We look for the biaxial strain in the (110) plane that gives AlRu (CsCl type) a density of 8.33 g/cm³, within 0.02 g/cm³, using HISS+SOC calculations in the unnamed plane-wave code. Runs can only be set up at the following settings: -1.6, -0.8, 0, +0.8 and +1.6 %.

The search begins at −0.8 %, which gives 8.26 g/cm³. So far the result is too low, and it is known that stretching a crystal usually lowers its density. The search therefore continues with −1.6 % and obtains 8.34 g/cm³. The target of 8.33 g/cm³ is now met within the tolerance, and the search is complete.